The target is a transverse speed of sound of 5.8 km/s, within 0.1 km/s. There are 11 crystals of space group C2/m to choose from. Candidates are calculated one by one, using MACE-MPA-0 in MACE 0.3.16.

For each candidate, the mean atomic mass is known in advance. It is shown below.

| candidate | mean atomic mass (u) |
|---|---|
| SrLaGa8 | 78 |
| BaSrCuO3 | 56 |
| Ru3PbO8 | 53 |
| Y4AlN5 | 45 |
| ZnSiO3 | 28 |
| Hf3NbO8 | 63 |
| Zr3CN2 | 52 |
| Sc2AlN3 | 26 |
| Mg3ZnSe4 | 57 |
| CaMgSe2 | 56 |
| Zr3Hf2O10 | 53 |

The choice is guided by earlier results. In crystals of space group C2/m, the mean atomic mass and the transverse speed of sound mostly move in opposite directions. A higher mean atomic mass points to a lower transverse speed of sound.

First comes SrLaGa8. Its result is 1.9 km/s. Too low. The next candidate needs a lower mean atomic mass. That is ZnSiO3, at 28 u. Its result is 3.4 km/s. The value falls short. So the search moves to a lower mean atomic mass. Next is Sc2AlN3, with 26 u. It yields 5.8 km/s. The value lies within the tolerance. The crystal we wanted has been found.